Which of 11 sheets that contain zirconium has a work function of 6.22 eV within 0.05 eV? The work function is calculated with LDA in VASP, one candidate at a time. Earlier calculations give the following values of mean nearest-neighbour distance for the candidates.

\begin{tabular}{lr}
\hline
candidate & mean nearest-neighbour distance (Å) \\
\hline
ZrMoS4 & 2.4243 \\
ZrTeSe & 2.7213 \\
ZrTe2 & 2.8643 \\
ZrSnTe2SeS & 2.6609 \\
ZrTiSn2Te8 & 2.7919 \\
Zr2PtSnTe8 & 2.7648 \\
ZrSnSeS3 & 2.5284 \\
ZrTiSe4 & 2.5557 \\
Zr2TiSe6 & 2.5695 \\
ZrSnSe3S & 2.5874 \\
ZrHf3Te4Se4 & 2.7004 \\
\hline
\end{tabular}

Previous results for sheets that contain zirconium link a larger mean nearest-neighbour distance mostly to a smaller work function, and the choice is based on this. The first candidate, ZrHf3Te4Se4, gives 5.03 eV. The value falls short of the target, so ZrMoS4, with a smaller mean nearest-neighbour distance of 2.4243 Å, comes next and gives 6.33 eV. Too high. The next candidate has a larger mean nearest-neighbour distance: ZrSnSeS3, at 2.5284 Å, gives 6.21 eV. ZrSnSeS3 meets the target with 6.21 eV, after three runs.